Using the unnamed code with PBEsol, we search for the share of S replaced by Se at which SnS2 (Fd-3m) reaches a formation energy of −0.3521 eV/atom, within 0.0040 eV/atom. Calculations are available only at the following settings: 0, 12.5, 50, 87.5 and 100 %.

We start at 50 % and obtain −0.3915 eV/atom. The value is too low. Since one run cannot tell us in which direction to move, we try a second setting, 0 %, and obtain −0.4448 eV/atom.

Taking the last two runs and joining them with a straight line, we expect the target at roughly 87 %. The closest available setting, 87.5 %, gives −0.3544 eV/atom. That is close enough to −0.3521 eV/atom, and the search stops after three runs.